# Setting the minimum direct gap of InP (wurtzite) by varying the thickness of a film with (10-10) faces

At which thickness of a film with (10-10) faces does the minimum direct gap of InP (wurtzite) reach 0.845 eV, within 0.040 eV? Calculations with PBE in VASP answer this. Runs can only be done at 3.6, 7.3, 10.9 and 14.6 Å. Nothing in between is available.

At 7.3 Å, the first calculation yields 1.171 eV. This is too high, and a single run does not show which way to go. A second run at 14.6 Å gives 0.854 eV. That is close enough to the target of 0.845 eV, so the search stops here after two runs.